Finding the pressure that gives Li4BrCl3 (R-3m) its target band gap

Goal: find the pressure at which the band gap of Li4BrCl3 (R-3m) reaches 5.199 eV, within 0.060 eV. We run PBE calculations in SIESTA 5.4.2. The only settings we can calculate are 0, 2, 4 and 8 GPa.

First run at 0 GPa: 5.029 eV. The first run sits at an end of the available settings and comes out too low. That leaves settings on one side only. Next is 4 GPa, which gives 5.556 eV. A straight line through the last two runs reaches the target at about 1.3 GPa. The nearest available setting is 2 GPa, and it gives 5.331 eV. No setting meets the target. The neighbouring settings 0 GPa and 2 GPa bracket 5.199 eV, yet both miss the tolerance. 2 GPa comes closest at 5.331 eV, and linear interpolation puts the target near 1.1 GPa.